Calculations with vdW-DF-C09 in SIESTA 5.4.2 search 12 crystals of space group R-3m for a volume per atom of 21.299 Å³, within 0.700 Å³, one candidate at a time.

For every candidate, the mean atomic mass is available beforehand and appears in the table below.

```
candidate,mean atomic mass (u)
Sb2Te2Se,116
InSb,118
KScO2,29
NiPt,127
LiRhO2,35
ZrNCl,47
Ga2Te3,104
KYS2,48
GaAgO2,52
ScCl,40
BaHgO2,92
YCl,62
```

The choice follows a trend from earlier results for crystals of space group R-3m: those with a higher mean atomic mass mostly have a larger volume per atom.

First in line is Ga2Te3, with a calculated volume per atom of 26.835 Å³.

Since the value is too high, the search moves to YCl, whose mean atomic mass is lower at 62 u. Its result is 26.627 Å³.

The value lies above the target, and LiRhO2, with a lower mean atomic mass of 35 u, comes next. The calculation yields 9.398 Å³.

A straight line through the last two results puts the target at a mean atomic mass of about 54 u. Of the candidates left, GaAgO2 comes nearest with 52 u, and it gives 11.329 Å³.

The search finds no crystal that meets the target. Its rule and the data collected so far limit the mean atomic mass of the wanted crystal to the range from 52 u to 62 u, but the list of untried candidates contains none in that range. YCl gives the nearest value, 26.627 Å³.